# Strain along [001] under uniaxial stress as a control parameter for the density of CuAu (P4/mmm)

Calculations with PBEsol in the unnamed code are used to find the strain along [001] under uniaxial stress at which the density of CuAu (P4/mmm) is 15.265 g/cm³, within 0.006 g/cm³. The set of settings at which runs are possible is limited to -3, -1.5, 0, +1.5 and +3 %.

At 0 %, the first calculation yields 15.231 g/cm³. The current value is too low. It is known that stretching a crystal usually lowers its density. The search therefore moves to −3 %, which yields 15.266 g/cm³. This value meets the target of 15.265 g/cm³ within the tolerance, and no further run is needed. Interpolation between the runs places the setting for exactly 15.265 g/cm³ at about −2.91 %.